Using VASP 6.6.1 with PBE, we go through 12 crystals of space group P-4m2, one at a time, to find a volume per atom of 10.0 Å³ within 0.7 Å³. For every candidate, the mean atomic mass is already known and listed here.

<table>
<tr><th>candidate</th><th>mean atomic mass (u)</th></tr>
<tr><td>MnFe3CoNi3</td><td>57</td></tr>
<tr><td>Ca2MgGe2Pb</td><td>76</td></tr>
<tr><td>KLiSnN2</td><td>39</td></tr>
<tr><td>Tm2FeCo3Ge4</td><td>86</td></tr>
<tr><td>Al3GaSb2P2</td><td>57</td></tr>
<tr><td>AlGaBi2</td><td>129</td></tr>
<tr><td>LuYCo8B8</td><td>46</td></tr>
<tr><td>SiGe2Sn</td><td>73</td></tr>
<tr><td>B2SbAs</td><td>55</td></tr>
<tr><td>HfTiTe4</td><td>123</td></tr>
<tr><td>Ti2FeNiSn2</td><td>75</td></tr>
<tr><td>La2CuAgAs4</td><td>94</td></tr>
</table>

Earlier results give us a hint for crystals of space group P-4m2. Those whose mean atomic mass is higher mostly have a volume per atom that is larger, so we pick candidates with that in mind. First up is Ti2FeNiSn2. Its volume per atom is 17.9 Å³. Since the result is above the target, we pick a crystal with a lower mean atomic mass, namely LuYCo8B8 (46 u). It gives 9.6 Å³. That lies close enough to 10.0 Å³, so this is the crystal the search was meant to find.